The aim of this search is a minimum direct gap of 0.63 eV within 0.05 eV among 8 films that contain magnesium. The minimum direct gap of each candidate was calculated individually with PBE in Quantum ESPRESSO. Each candidate's mean nearest-neighbour distance was already available from earlier calculations. I list them here.

```
candidate         crystal structure                     film  mean nearest-neighbour distance (Å)
MgZn4Se4S(11-20)                R3m                    6.1 Å                               2.4052
MgSiO3(0001)                    R-3                    9.2 Å                               1.8235
CaMg2BiAs(11-20)                  –  10 Å, As at the surface                               2.7834
MgO(110)                  rock salt                   22.5 Å                               2.0958
MgZnO2(110)                  P4/mmm                    4.3 Å                               2.1279
MgTiO3(0001)                      –   9 Å, Ti at the surface                               1.8628
CaMgSn2O6(0001)                   –  10 Å, Ca at the surface                               2.0591
Mg2TiSiO6(0001)                   –   9 Å, Si at the surface                               1.8019
```

In earlier results for films that contain magnesium, the ones whose mean nearest-neighbour distance is larger mostly have a minimum direct gap that is smaller. This trend, which I apply only within films that contain magnesium, guided the choice.

1. Starting with CaMgSn2O6(0001), I obtain 2.69 eV.
2. Because this is too high, I picked CaMg2BiAs(11-20) next, with a larger mean nearest-neighbour distance (2.7834 Å). The calculation yields 0.65 eV.

This crystal is therefore the one I was looking for.